The effective electron mass of crystals that contain lanthanum and a search for a target value

The task: among 11 crystals that contain lanthanum, find one whose effective electron mass is 0.632 mₑ, within 0.060 mₑ. We run LDA in FLEUR for one crystal at a time. The geometry of each crystal was relaxed earlier, using PBEsol.

From earlier calculations, each candidate has a known band gap. The table collects them.

```json
[
  {"candidate": "KLaS2", "structure": "R-3m", "band gap (eV)": 2.5},
  {"candidate": "La2HfPbO6", "structure": "R-3", "band gap (eV)": 2.3},
  {"candidate": "SrLaInO4", "structure": "I4mm", "band gap (eV)": 2.8},
  {"candidate": "LaAlInN3", "structure": "P3m1", "band gap (eV)": 0.5},
  {"candidate": "NaLaMg4Bi4", "structure": "P2/m", "band gap (eV)": 0.5},
  {"candidate": "NaLaMg4Sb4", "structure": "P2/m", "band gap (eV)": 0.5},
  {"candidate": "La2LuYO6", "structure": "Pm", "band gap (eV)": 3.9},
  {"candidate": "LaScO3", "structure": "P3m1", "band gap (eV)": 3.5},
  {"candidate": "LaYBr6", "structure": "P-6", "band gap (eV)": 3.0},
  {"candidate": "La2ZrZnO6", "structure": "R-3", "band gap (eV)": 3.7},
  {"candidate": "LaNbPb2O6", "structure": "Fm-3m", "band gap (eV)": 1.5}
]
```

Earlier results give us a rule of thumb for crystals that contain lanthanum. When the band gap is larger, the effective electron mass is mostly larger too. This guides which candidate we try. First up is SrLaInO4, with an effective electron mass of 0.727 mₑ. We are above the target. So we look for a smaller band gap. KLaS2, at 2.5 eV, gives 0.657 mₑ. It meets the target within the tolerance. We have found our crystal.